Our question concerns YInN2 (P2_1/m): for which biaxial strain in the (010) plane is its density equal to 7.204 g/cm³, within a tolerance of 0.020 g/cm³? We answer it by calculation, using SevenNet 0.13.0 with SevenNet-0+D3(BJ). The calculations can be carried out only at the following settings: -1.5, 0, +1.5 and +3 %.

A first calculation is made at 0 %. The result is 7.058 g/cm³. The value so far is too low. We know that stretching a crystal usually lowers its density, so the next setting to try is -1.5 %. It gives 7.196 g/cm³. Since this value is close enough to the target of 7.204 g/cm³, the search is complete. It took two runs.